We search for the biaxial strain in the (0001) plane that brings the volume per atom of CaTi2PbO6 (R3m) to 11.850 Å³. The tolerance is 0.020 Å³. All runs use PET-MAD-S 1.6 in UPET. Runs are possible only at -3, -2, -1 and 0 %.

First run: at -3 %, the value is 11.544 Å³. So far the result is too low. Since stretching a crystal usually gives it more volume, the next run uses -2 %. The result is 11.700 Å³. A straight line through the last two runs reaches the target at about -1.0 %. The nearest available setting is -1 %. It gives 11.860 Å³. The result lies within the tolerance. No further runs are needed.